Goal: a density of 6.61 g/cm³ (within 0.02 g/cm³) for CeYCo4Si4 (C2/m), reached by changing the biaxial strain in the (001) plane. Calculations were done with PET-OMat-S in UPET. Only the settings -2, -1, 0, +1 and +2 % were available for the runs.

The search began at 0 %. The result was 6.43 g/cm³.

Because stretching a crystal usually lowers its density and the last result was too low, the next setting followed directly: -2 %. Its run gave 6.60 g/cm³.

That result met the target of 6.61 g/cm³, and no further runs were made.